### Which strain along [110] under uniaxial stress gives CoNiCu (I4mm) the uniaxial stress we want?

At which strain along [110] under uniaxial stress does the uniaxial stress of CoNiCu (I4mm) reach 0.808 GPa, within 0.200 GPa? We answer this with PBEsol calculations in the unnamed code. Keep in mind that runs exist for -1, -0.5, +0.5 and +1 % only.

Our first run is at -1 %. The result is -1.484 GPa. So far the value is too low. Since more stretching needs more tensile stress, the next run uses -0.5 %, which gives -0.754 GPa. A straight line through the last two runs reaches the target at about +0.57 %. The nearest available setting is +0.5 %, which gives 0.776 GPa. This is within the tolerance, so the search ends here.